Among 13 crystals that contain copper, we look for a basal-plane phonon-limited resistivity at 300 K of 37.25 μΩ cm, within 1.00 μΩ cm. Calculations with PBEsol in the unnamed code test the candidates one after another.

Earlier calculations give the Drude plasma energy of each candidate. The table lists them.

| candidate | Drude plasma energy (eV) |
|---|---|
| InNi2Cu (I4/mmm) | 5.98 |
| Al2CuAg (P3m1) | 6.80 |
| Hf2AlCu (P4/mmm) | 4.23 |
| Cu3Au (I4/mmm) | 8.02 |
| Cu2Ir (I4/mmm) | 6.54 |
| CaCu2Ge2 (I4/mmm) | 6.04 |
| Cu2Ru (CdI2 type) | 6.86 |
| TaCuIr2 (P4/mmm) | 3.56 |
| NiCu2 (I4/mmm) | 6.28 |
| LaCuSi (P6_3/mmc) | 2.48 |
| TaCu2 (P6/mmm) | 4.86 |
| CuRh2 (I4/mmm) | 6.27 |
| In3NiCu (P3m1) | 5.68 |

Earlier results for crystals that contain copper show a trend. Those with a higher Drude plasma energy mostly have a lower basal-plane phonon-limited resistivity at 300 K. This guides the choice.

1. We start with Cu3Au. The result is 2.76 μΩ cm.
2. This falls short. A lower Drude plasma energy should help, so TaCuIr2 is tried. Its Drude plasma energy is 3.56 eV, its result 10.56 μΩ cm.
3. Too low. We move to a lower Drude plasma energy and pick LaCuSi (2.48 eV). The result is 37.23 μΩ cm.

Close enough. This is the crystal with a result near 37.25 μΩ cm, and no more candidates are needed.